### Selecting among films that contain iron by net spin moment per atom

Here the aim is to find, among 14 films that contain iron, one with a net spin moment per atom of 0.580 μB, within 0.070 μB. The calculations use PBEsol in Quantum ESPRESSO 7.5 and cover one candidate at a time.

Earlier calculations give the density of states near the Fermi level for every candidate. They are listed below.

| candidate | crystal structure | film | DOS within 0.2 eV of the Fermi level (states/eV per atom) |
|---|---|---|---|
| Ta2Fe(110) | – | 14 Å, Fe at the surface | 1.242 |
| Fe2Ni3Ru(110) | P4/mmm | 5.3 Å | 1.080 |
| FePd(110) | P4/mmm | 9.4 Å | 0.854 |
| MnFe2(001) | Fmmm | 5.9 Å | 1.419 |
| BaFe2AsP(100) | I4mm | 3.8 Å | 0.766 |
| FeNiB2(010) | Amm2 | 4.3 Å | 0.763 |
| Na2CdFeAs2(001) | P-4m2 | 21.6 Å | 0.709 |
| FeSb(10-10) | NiAs type | 3.4 Å | 1.156 |
| VAlFeCo(110) | F-43m | 8.0 Å | 0.805 |
| Fe2Ni3Pt3(111) | – | 8 Å, Pt at the surface | 0.737 |
| FeCo2Ni(100) | I-4m2 | 5.2 Å | 1.129 |
| FeCo(001) | P2/c | 8.0 Å | 0.954 |
| FeNi3(100) | I4/mmm | 7.0 Å | 1.125 |
| ScTaFeRu(110) | P4mm | 8.7 Å | 0.849 |

Earlier results for films that contain iron show that those with a higher density of states near the Fermi level mostly have a larger net spin moment per atom. This guides the choice. The search begins with Fe2Ni3Ru(110), which gives 1.259 μB. The result is too high. The next candidate is FePd(110), with a lower density of states near the Fermi level of 0.854 states/eV per atom. It gives 1.728 μB. Against the rule of thumb, FePd(110) moved the result away from the target. So the density of states near the Fermi level is only a rough guide. The search goes on. Na2CdFeAs2(001) follows, as its density of states near the Fermi level of 0.709 states/eV per atom is lower and the last result was too high. The result is 0.589 μB. The value is close enough to 0.580 μB. This crystal is therefore the answer.